# Finding the biaxial strain in the (001) plane that gives Ta2SbAsO8 (P1) a chosen minimum direct gap

We want to find the biaxial strain in the (001) plane at which Ta2SbAsO8 (P1) has a minimum direct gap of 4.025 eV, to within 0.005 eV. The calculations are done with HSE06@PBE in GPAW. All structures come from a preceding relaxation carried out with r2SCAN. For this question, only the settings -1.5, -0.75, 0, +0.75 and +1.5 % are open to us in the runs.

We begin with 0 %, which yields 4.051 eV. The result lies above the target. Since one run gives no direction, we probe at -1.5 % and get 4.000 eV.

A straight line through the two latest points gives about -0.76 %. We run the nearest available setting, -0.75 %, and get 4.025 eV. The target is reached within the tolerance after three runs, and the search is complete.